# Which biaxial strain in the (100) plane gives SnO2 (rutile) the wanted minimum direct gap

The target is a minimum direct gap of 1.130 eV for SnO2 (rutile), within 0.010 eV, and the setting to find is the biaxial strain in the (100) plane. The runs used PBEsol+D3(BJ)-ATM+SOC in the unnamed plane-wave code. The setup allows runs at -0.75, 0, +0.75 and +1.5 % and at no other settings.

The first setting is 0 %. The result is 1.048 eV. The value is too low. With only one run the direction is unknown, so I tried +0.75 %, which gives 0.976 eV.

A straight line through the last two runs reaches the target at about -0.85 %. The nearest available setting is -0.75 %, which gives 1.134 eV. That is close enough to 1.130 eV, so no further runs are needed.